For ZnH2O2 (single layer), the biaxial strain in its plane required for an ionisation energy of 3.844 eV within 0.009 eV is located by successive PBEsol runs in GPAW. Calculations are available only at the following settings: 0, +0.5, +1 and +2 %.

At 0 %, the initial calculation yields 3.755 eV.

With the first result, obtained at the end of the range, lying below the target, the remaining candidates all lie on one side. +0.5 % follows and yields 3.800 eV.

The linear estimate is +0.99 %. The nearest setting, +1 %, is calculated next and gives 3.846 eV.

With 3.846 eV at +1 %, the search ends after three runs.